Using pressure to steer K3InCl6 (Fm-3m) toward a chosen volume per atom

We look for the pressure that brings the volume per atom of K3InCl6 (Fm-3m) to 27.4 Å³, within 0.2 Å³, calculating each setting with r2SCAN in VASP. Only the settings 0, 1.5, 3 and 4.5 GPa are available, so the search is limited to these values.

We start at 0 GPa and get 31.8 Å³. So far the result is too high. We know that pressure lowers the volume per atom, so the next run uses 3 GPa. It gives 28.5 Å³. From the last two runs, a linear estimate points to 4.0 GPa. Rounding to the nearest available setting, we run at 4.5 GPa and obtain 27.4 Å³. This is within the tolerance, so the search ends here.